I search 9 crystals that contain praseodymium for a bulk modulus of 141 GPa, within 5 GPa. Each candidate gets its own MACE-MPA-0 calculation in MACE.

Earlier calculations give the formation energy for each candidate, listed below.

```
candidate   structure  formation energy (eV/atom)
PrMn2Ge2C      P4/mmm                       −0.39
PrCd3           Fm-3m                       −0.32
PrPd2Sb2       I4/mmm                       −0.80
La3PrCl4O4       I4mm                       −3.30
PrMg3           Fm-3m                       −0.12
PrB6            Pm-3m                       −0.50
PrMgCd2       Heusler                       −0.34
PrTiSO2        P4/mmm                       −2.55
Pr2TiAlO6         R-3                       −3.33
```

For crystals that contain praseodymium, earlier results show the bulk modulus mostly falling as the formation energy rises. I use this to pick the next candidate.

1. PrCd3 goes first, at 50 GPa.
2. Too low, so I move to a lower formation energy. PrTiSO2 has −2.55 eV/atom and comes out at 143 GPa.

This meets the target 141 GPa within the tolerance, and the search ends with this crystal.